Screening crystals of two elements by effective electron mass

There are 10 candidates, all crystals of two elements. The goal is an effective electron mass of 0.454 mₑ, with a tolerance of 0.020 mₑ. Calculations use SCAN in GPAW, one crystal at a time.

Each candidate has a minimum direct gap from earlier calculations. These are listed below.

```
candidate           minimum direct gap (eV)
KF (rock salt)                          6.9
KCl (rock salt)                         5.9
CdTe (zinc blende)                      1.0
BaTe (rock salt)                        2.3
CdSe (zinc blende)                      0.9
KBr (rock salt)                         5.1
SrF2 (fluorite)                         7.6
KI (rock salt)                          4.6
CsBr (CsCl type)                        5.2
Na3P (P6_3/mmc)                         1.0
```

Among crystals of two elements, a larger minimum direct gap mostly goes with a larger effective electron mass. Earlier results show this. The choice of candidate follows it.

1. The search starts with CsBr. The result is 0.317 mₑ.
2. The result is too low. Next is SrF2, with a larger minimum direct gap (7.6 eV). It gives 0.523 mₑ.
3. Fitting a straight line to the last two points gives a minimum direct gap of about 6.8 eV. KF, at 6.9 eV, is the nearest match left. It yields 0.542 mₑ.
4. The rule of thumb fails for KF. The result moved away from the target. The minimum direct gap is only a partial guide. To bring the value down toward the target, we try KCl, with a smaller minimum direct gap of 5.9 eV. The result is 0.447 mₑ.

This is the crystal sought. The search ends.